Looking for the biaxial strain in the (010) plane that gives TiSiGe (P2/c) a density of 5.773 g/cm³ (within 0.020 g/cm³). Using PBEsol in Quantum ESPRESSO. We can compute at -4.5, -3, -1.5 and 0 % and at no other settings.

Started at -4.5 %. Result: 6.075 g/cm³.

So far the value is too high. We know that stretching a crystal usually lowers its density. That points to -1.5 %, which gives 5.772 g/cm³. Close enough to 5.773 g/cm³. Search done after two runs.